# Which of the crystals that contain arsenic has the required effective electron mass?

Worked exercise: from a list of 11 crystals that contain arsenic, identify one with an effective electron mass of 0.29 mₑ, give or take 0.01 mₑ. The calculations use LDA in the unnamed plane-wave code and are done one by one.

The following table lists the band gap of the candidates, as found in earlier calculations.

\begin{tabular}{lr}
\hline
candidate & band gap (eV) \\
\hline
Mg6As3P (R-3m) & 0.66 \\
BaBiAsO6 (P312) & 1.82 \\
CaBiAsO6 (P312) & 1.76 \\
PdAsP (Cc) & 0.46 \\
Al5As2P3 (R3m) & 1.22 \\
Al6Sb3As2P (P3m1) & 0.40 \\
Ga2In3As2P3 (Imm2) & 0.36 \\
Ga2AsP (R3m) & 1.03 \\
Al3AsP2 (P3m1) & 1.21 \\
PdAs2 (C2/c) & 0.34 \\
AlB3As4 (P-6m2) & 0.39 \\
\hline
\end{tabular}

Previous results for crystals that contain arsenic suggest that a larger band gap generally accompanies a larger effective electron mass. The choice of candidate is guided by this. The first candidate is PdAs2, whose effective electron mass comes out at 0.20 mₑ. The result is below the target. The next candidate should have a larger band gap, and Mg6As3P, at 0.66 eV, gives 0.29 mₑ. With this result we have found the crystal sought, and the search ends.